# Which of the single layers has the wanted work function

The task is to find which of 13 single layers has a work function of 5.593 eV, give or take 0.200 eV. Each candidate is calculated in turn with vdW-DF-cx, using SIESTA 5.4.2.

Earlier calculations already provide the mean nearest-neighbour distance of each candidate, as listed below.

```
candidate  mean nearest-neighbour distance (Å)
AgSiF6                                    1.78
C                                         1.44
Sb                                        2.86
NbMoSe4                                   2.57
TaIN                                      2.35
V2FeO6                                    1.91
YCBr                                      2.18
NiCuBr4                                   2.53
La2TeI2                                   3.20
ZrMo2S6                                   2.45
CoO2                                      1.87
ZrWS4                                     2.46
Mn2FeO6                                   1.89
```

The choice of candidates is guided by what earlier results show for single layers: a larger mean nearest-neighbour distance usually comes with a smaller work function. First in line is AgSiF6, with a result of 8.660 eV. This is too high, so the next candidate should have a larger mean nearest-neighbour distance: Sb, with 2.86 Å. It gives 3.914 eV. A linear estimate from the two latest results suggests a mean nearest-neighbour distance of roughly 2.48 Å. Among those not yet tried, ZrWS4 is nearest, with 2.46 Å. Its result is 6.060 eV. Too high, so we move to a larger mean nearest-neighbour distance. The choice is NbMoSe4, whose mean nearest-neighbour distance is 2.57 Å, and its result is 5.587 eV. That result lies within the tolerance, which makes this crystal the one being sought. The search ends after four runs.